We searched for the share of Cd replaced by Zn that brought the volume per atom of CdO (rock salt) to 10.89 Å³, to within 0.20 Å³, using optB88-vdW calculations in SIESTA 5.4.2. Only a fixed set of settings was available for the simulations: 0, 25, 50, 75 and 100 %.

The search began at 25 %, which gave 12.58 Å³. That was too high, and a single run could not show which way to go, so a second run followed at 50 %. It gave 11.84 Å³. Fitting a straight line to the last two runs gave an estimate of about 82 %. The closest available setting was 75 %, and it yielded 10.98 Å³. That settled it. The result lay within the tolerance, and three runs had been enough.